# MnAl (CsCl type): finding the biaxial strain in the (001) plane that gives a target density of states near the Fermi level

The question addressed by these LDA calculations in GPAW is at which biaxial strain in the (001) plane the density of states near the Fermi level of MnAl (CsCl type) equals 0.939 states/eV per atom, within a tolerance of 0.007 states/eV per atom. Runs can be performed at 0, +0.8, +1.6 and +2.4 %, and at no settings in between.

At +0.8 %, the first calculation gives a value of 1.052 states/eV per atom.

The value is above the target. Since one run alone does not indicate the direction, a second calculation follows at +2.4 %, yielding 0.943 states/eV per atom.

This is within the tolerance of the target, so the search ends here.